One at a time, 15 films that contain oxygen are calculated with HSE06@PBE in GPAW 26.7.0 until one has an ionisation energy of 9.90 eV, within 0.20 eV. The crystal structures come from an earlier relaxation with PBEsol. Earlier calculations give the band gap of each candidate:

| candidate | crystal structure | film | band gap (eV) |
|---|---|---|---|
| CaSb2O6(11-20) | P-31m | 10.5 Å | 3.6 |
| ZnSiO3(001) | C2/m | 11.0 Å | 4.8 |
| BaO(001) | rock salt | 14.0 Å | 3.3 |
| BiPO4(001) | Cmcm | 14.4 Å | 5.3 |
| RbTlO(100) | P4/nmm | 12.7 Å | 0.9 |
| Al2SiO5(001) | Cmcm | 13.6 Å | 6.9 |
| MgO(110) | rock salt | 6.0 Å | 3.6 |
| AlInO3(10-10) | P6_3/mmc | 5.6 Å | 3.2 |
| RbSrCO3F(11-20) | – | 8 Å, O at the surface | 5.2 |
| Mg2SnO4(100) | Pbam | 7.8 Å | 3.4 |
| Cd2As2O7(110) | C2/m | 5.5 Å | 3.8 |
| SiO2(100) | Pna2_1 | 5.1 Å | 7.5 |
| AlBiO3(11-20) | R3c | 5.4 Å | 3.8 |
| MgTa2O6(010) | Pmn2_1 | 11.0 Å | 5.5 |
| ZrSiO4(100) | I-4m2 | 5.6 Å | 5.0 |

Earlier results for films that contain oxygen show that those with a larger band gap mostly have a higher ionisation energy. This guides the choice.

The first result, for MgO(110), is 6.05 eV.

That is too low, so a crystal with a larger band gap comes next: SiO2(100), with 7.5 eV. It gives 9.76 eV.

This is the crystal that was looked for, and the search ends.